Which share of Mg replaced by Ca gives MgSe (rock salt) a longitudinal speed of sound of 5.222 km/s, within 0.020 km/s? Runs with r2SCAN in VASP settle it. You can run the calculation at 0, 25, 50, 75 and 100 %, but at no other setting.

We start at 100 % and obtain 5.160 km/s.

With the starting setting at one end of the range giving too low a value, all remaining candidates lie on one side. Running 50 % gives 5.301 km/s.

A straight line through the last two runs reaches the target near 78 %. The nearest available setting is 75 %, which gives 5.214 km/s.

That meets the target 5.222 km/s within the tolerance. Search complete after three runs.